The question is which strain along [001] under uniaxial stress gives Pt3IrSi4 (Pm) a volume per atom of 15.011 Å³, within 0.008 Å³. It was answered by calculations with PET-OMat-S in UPET. Bear in mind that we can only look at -3, -2, -1 and 0 %, since those are the settings for which runs can be done here.

A first calculation at 0 % yields 15.067 Å³.

The value so far is too high. Since stretching a crystal usually gives it more volume, the next setting to try is −1 %, which gives 15.013 Å³.

This is within the tolerance of the target, so the search stops here after two runs.